### Films that contain oxygen screened for a target band gap

Task: among 13 films that contain oxygen, find one with a band gap of 3.969 eV ± 0.100 eV. Candidates are calculated one by one with PBE+D3(BJ) in CP2K. Earlier calculations give the mean nearest-neighbour distance of all candidates. They are collected in the following table.

```
candidate	crystal structure	film	mean nearest-neighbour distance (Å)
SrCuO2(001)	Cmcm	5.9 Å	2.05
GeSnO4(100)	P-42_1m	9.2 Å	1.92
AlGaO3(0001)	R-3	8.8 Å	1.87
MgO(001)	rock salt	12.7 Å	2.12
SiO2(0001)	P3_221	9.1 Å	1.60
SnO2(100)	rutile	9.7 Å	2.07
In2Si2O7(110)	C2/m	5.1 Å	1.73
In2O3(0001)	R-3c	9.7 Å	2.11
LiGaO2(110)	P4/mmm	6.4 Å	1.93
LaBiSe2O(100)	P4/nmm	8.2 Å	2.54
ZnO(10-10)	wurtzite	5.6 Å	1.90
AlInO3(100)	C2/m	12.8 Å	1.85
Bi2TeO2(101)	I4/mmm	3.8 Å	2.36
```

Previous results show that, for films that contain oxygen, the mean nearest-neighbour distances and band gaps mostly move in opposite directions: a larger mean nearest-neighbour distance goes with a smaller band gap. The choice was made accordingly.

The search begins with In2Si2O7(110), which gives 1.875 eV.

This is too low, so a crystal with a smaller mean nearest-neighbour distance is taken next: SiO2(0001), with 1.60 Å. It gives 3.936 eV.

With this result the search ends, since this crystal is the one being looked for.